**Thickness of a film with (10-11) faces and the surface energy of ZnGeO3 (R-3): locating a target value**

Find the thickness of a film with (10-11) faces for which the surface energy of ZnGeO3 (R-3) equals 1.543 J/m², within 0.004 J/m². The calculations use r2SCAN and run in the unnamed plane-wave code. Calculations are available only at 4.1, 8.2, 12.4 and 16.5 Å.

We start at 4.1 Å. The result is 0.925 J/m². Since the first run sits at the end of the range and gives a value that is too low, only one direction is open. We try 12.4 Å. This gives 1.545 J/m². This is within the tolerance, so the search ends.